The question is which of 8 films with (11-20) faces has a surface energy of 0.510 J/m², within 0.100 J/m². We calculate the surface energy one candidate at a time, with PBEsol in VASP. The table below gives the mean nearest-neighbour distance of the candidates, as found in earlier calculations.

```
candidate        crystal structure   film  mean nearest-neighbour distance (Å)
Pb3SeS2(11-20)               P-3m1  8.4 Å                               2.7472
AlInCdO4(11-20)                R3m  6.6 Å                               1.9629
WMoC(11-20)                   P3m1  7.6 Å                               2.0612
NaTaN2(11-20)                 R-3m  7.8 Å                               2.1169
FeCo(11-20)                WC type  4.8 Å                               2.2948
ZrWC(11-20)                   P3m1  7.8 Å                               2.1051
InNiAg(11-20)                 P3m1  4.4 Å                               2.6045
SnPbSe2(11-20)                R-3m  8.5 Å                               2.7860
```

Earlier results for films with (11-20) faces show that those with a larger mean nearest-neighbour distance mostly have a lower surface energy, and this guides the choice.

1. Our first choice is FeCo(11-20). The result is 2.693 J/m².
2. That is too high, so we turn to a crystal with a larger mean nearest-neighbour distance: SnPbSe2(11-20), whose mean nearest-neighbour distance is 2.7860 Å. It gives 0.329 J/m².
3. The straight line through the two most recent results meets the target at a mean nearest-neighbour distance near 2.7484 Å. So Pb3SeS2(11-20) is next, at 2.7472 Å, and it gives 0.359 J/m².
4. We are below the target, so we move to a smaller mean nearest-neighbour distance and take InNiAg(11-20) (2.6045 Å). The result is 1.037 J/m².

After four runs, the search ends without a match. Going by the results so far and the rule we used to guide the search, the crystal we want should have a mean nearest-neighbour distance between 2.6045 Å and 2.7472 Å. None of the untried candidates lies in that interval. The closest result was that of Pb3SeS2(11-20), at 0.359 J/m².